At what biaxial strain in the (100) plane does the density of NbAlRu2 (P4/mmm) reach 8.999 g/cm³, within 0.007 g/cm³? Calculations with MACE-MPA-0 in MACE 0.3.16 answer this question. Only the settings -1.5, -1, -0.5 and 0 % can be computed.

Starting at 0 %, we obtain 8.945 g/cm³.

At this stage the value is too low. Because stretching a crystal usually lowers its density, the search moves to -1 %. The result is 9.046 g/cm³.

The last two runs define a straight line. It meets the target at roughly -0.53 %, so the next run is at -0.5 %. The value is 8.997 g/cm³.

This value is close enough to the target of 8.999 g/cm³. No further run is needed.